Selecting from films with (10-11) faces by density of states near the Fermi level

We search among 12 films with (10-11) faces for one with a density of states near the Fermi level of 1.64 states/eV per atom within 0.06 states/eV per atom, computing one candidate at a time with PBEsol in the unnamed plane-wave code.

We take the mean nearest-neighbour distance of each candidate from earlier calculations and collect it in the table below.

```
candidate          crystal structure                     film  mean nearest-neighbour distance (Å)
Mo2O3(10-11)                    R-3c                    9.7 Å                                 1.99
Ni(10-11)                       R-3m                   10.5 Å                                 2.41
Ag2Pd7(10-11)                      –  11 Å, Ag at the surface                                 2.69
Zr2Hf5B14(10-11)                   –  15 Å, Zr at the surface                                 2.01
Al3In2B10(10-11)                   –  10 Å, In at the surface                                 1.91
VCo6Ge6(10-11)                P6/mmm                    3.7 Å                                 2.30
Th2ZnCu3(10-11)                    –  10 Å, Zn at the surface                                 2.64
Zr13Sn2O10(10-11)                  –  12 Å, Sn at the surface                                 2.18
Ni4Pd(10-11)                    R-3m                    6.6 Å                                 2.39
ThAg2(10-11)                  P6/mmm                   10.3 Å                                 2.88
Ag4Au2Pd21(10-11)                  –  11 Å, Au at the surface                                 2.69
ZrCo6Si6(10-11)               P6/mmm                    3.7 Å                                 2.28
```

For films with (10-11) faces, earlier results link a larger mean nearest-neighbour distance with a higher density of states near the Fermi level in most cases. The next choice relies on this.

For Ni(10-11), the first candidate, we obtain a density of states near the Fermi level of 1.81 states/eV per atom.

To lower the result, we pick VCo6Ge6(10-11), whose mean nearest-neighbour distance is smaller at 2.30 Å. The calculation gives 1.22 states/eV per atom.

The last two results define a line that meets the target at a mean nearest-neighbour distance of roughly 2.38 Å. We choose Ni4Pd(10-11), with 2.39 Å, and get 1.66 states/eV per atom.

The value meets the target of 1.64 states/eV per atom within the tolerance, so this crystal is the one we want.